Which biaxial strain in the (0001) plane gives WSeS (P6_3mc) an effective hole mass of 0.80 mₑ? A result within 0.01 mₑ counts as a hit. Runs are made with optB88-vdW in VASP. The runs are limited to -2, -1, 0, +1 and +2 %.

The first setting tried is +1 %. It yields 0.75 mₑ.

This value is too low. One run does not show which way to go. So we make a second run at 0 %. It gives 0.80 mₑ.

The result agrees with 0.80 mₑ within the tolerance. The search ends after two runs.